# Screening point defects in crystals that contain platinum for a target defect formation energy

Target: a defect formation energy of 1.24 eV, within 0.04 eV, among 8 point defects in crystals that contain platinum. Calculations run one candidate at a time, with LDA in the unnamed plane-wave code. Outward shift of the neighbours of each candidate, from earlier calculations:

```
candidate,crystal structure,defect,mean outward shift of neighbours (Å)
Fe3CoNiPt,P3m1,"Ni vacancy, cell of 35 atoms",-0.05
PdPtSiGe,Pm,"Ge vacancy (next to 2 Pd, 4 Pt and 2 Si), cell of 31 atoms",-0.03
Nb2PtIrMo4,Pm,"Mo-on-Nb antisite (site 2 of 2), cell of 32 atoms",-0.02
BaPtP,P2_13,"Ba vacancy, cell of 23 atoms",-0.02
HgPt2Se3,P-3m1,"Hg vacancy, cell of 35 atoms",0.02
Pt2SiGe,Pmc2_1,"Pt vacancy (next to 4 Ge, 4 Pt and 2 Si), cell of 31 atoms",-0.10
MnCoNi3Pt3,P-4m2,"Pt-on-Ni antisite (next to 2 Co, 2 Mn, 2 Ni and 6 Pt), cell of 32 atoms",0.04
Cu4Pt,R-3m,"Cu vacancy (next to 9 Cu and 3 Pt), cell of 34 atoms",-0.02
```

Among point defects in crystals that contain platinum, a larger outward shift of the neighbours has mostly gone with a lower defect formation energy in earlier results, so that guides which candidate to try.

1. The search begins with the Mo-on-Nb antisite in Nb2PtIrMo4, whose defect formation energy is 0.44 eV.
2. To raise the result, the next crystal has a smaller outward shift of the neighbours: the Ni vacancy in Fe3CoNiPt, at -0.05 Å. Its calculation gives 1.36 eV.
3. The value lies above the target. A larger outward shift of the neighbours is called for, and the Ge vacancy in PdPtSiGe, at -0.03 Å, gives 1.21 eV.

That matches the target of 1.24 eV within the tolerance. Search done after three runs.